Here I determine, with PBE+D3(BJ) calculations in Quantum ESPRESSO 7.5, the biaxial strain in the (001) plane at which AgIO4 (I-42m) has a strain normal to the plane of 1.302 % within 0.100 %. Only the settings -1, -0.5, +0.5 and +1 % can be calculated here.

At -0.5 %, the first result is 0.637 %. So far the result is too low, and a crystal that is stretched in a plane usually gets thinner across it. I therefore tried -1 % next and got 1.262 %. This is within the tolerance, so I stopped after two runs.